### Finding the pressure that gives HfSn2S6 (C2/m) a specified lattice parameter c

For HfSn2S6 (C2/m), the pressure is sought at which the lattice parameter c equals 8.496 Å within a tolerance of 0.020 Å. The calculations are done with rev-vdW-DF2 in CP2K. Calculations can be carried out only at the following settings: 0, 1.5, 3, 4.5 and 6 GPa.

A first run is made at 4.5 GPa. It gives 8.423 Å. With the value too low, the choice of the next setting follows from physics: pressure usually shortens the lattice parameters. The run at 3 GPa gives 8.505 Å. This lies within the tolerance of the target value, and no further runs are needed.